For SnS2 (CdI2 type), the question was at which share of S replaced by Se its density would equal 5.715 g/cm³, to within 0.070 g/cm³. Runs with PBE+D3(BJ) in VASP were made to answer it. The calculations were restricted to the settings 0, 16.7, 66.7, 83.3 and 100 %, and no other values were accessible.

A first run was made at 100 % and gave 5.988 g/cm³. Since the first run was at the limit of the range and gave too high a value, every remaining candidate lay on one side of it. The following run used 83.3 % and returned 5.760 g/cm³. The search was therefore finished, having reached 5.715 g/cm³ within the tolerance.